**Tuning the density of MnNiP2S6 (C2) by biaxial strain in the (001) plane**

This memo records a search for the biaxial strain in the (001) plane at which MnNiP2S6 (C2) reaches a density of 3.408 g/cm³, give or take 0.009 g/cm³. All runs use rev-vdW-DF2 in VASP 6.6.1. Runs are available only at -3.6, -2.4, -1.2 and 0 %.

My first setting was −1.2 %, which gives 3.281 g/cm³. It is known that stretching a crystal usually lowers its density. The value I have is too low, so I stepped to −2.4 % on the appropriate side and obtained 3.345 g/cm³. From the last two runs, a linear estimate points to about −3.6 %, so I chose −3.6 % as the nearest available setting. It gives 3.410 g/cm³. That is within tolerance, so I stopped there.

For reference, I have collected all runs in the table that follows, in the order in which they were made.

| strain (%) | density (g/cm³) |
|---|---|
| −1.2 | 3.281 |
| −2.4 | 3.345 |
| −3.6 | 3.410 |